Among 8 crystals of space group P6_3mc that contain tin, a crystal with a mean nearest-neighbour distance of 2.84 Å, within 0.04 Å, is sought. Candidates are calculated one after the other with SevenNet-l3i5 in SevenNet 0.13.0. Each candidate is listed below with its mean atomic mass, which was known beforehand.

```
candidate,mean atomic mass (u)
SiSnC2,42.70
Mg2Sn3O8,40.98
CeAuSn,151.93
SmCuSn,110.87
SiSn6O8,57.89
SnSiO4,35.13
LaAuSn,151.53
CeCuSn,107.46
```

For crystals of space group P6_3mc that contain tin, it is known from earlier results that a higher mean atomic mass mostly goes with a larger mean nearest-neighbour distance. Candidates are chosen with this in mind. A first calculation was made for LaAuSn, giving 2.96 Å. That is too high, so the next candidate should have a lower mean atomic mass: SmCuSn, with a mean atomic mass of 110.87 u. It gives 2.81 Å. Since this crystal meets the target, it is taken as the result of the search, which required two runs.